Tuning the lattice parameter a of ZnSO4 (F-43m) by pressure

Target: a lattice parameter a of 7.7198 Å for ZnSO4 (F-43m), with a tolerance of 0.0090 Å. The setting to vary is the pressure, and the calculations use PBE in Quantum ESPRESSO. We can only run the calculations at 0, 1.5, 3, 4.5 and 6 GPa.

Run one is at 0 GPa. It gives 7.8594 Å. The value so far is too high. Since pressure usually shortens the lattice parameters, we move to 3 GPa, which gives 7.7611 Å. From the last two runs, a linear estimate points to 4.3 GPa. Rounding to the nearest available setting, we run at 4.5 GPa and obtain 7.7183 Å. That is within the tolerance, and the search ends after three runs.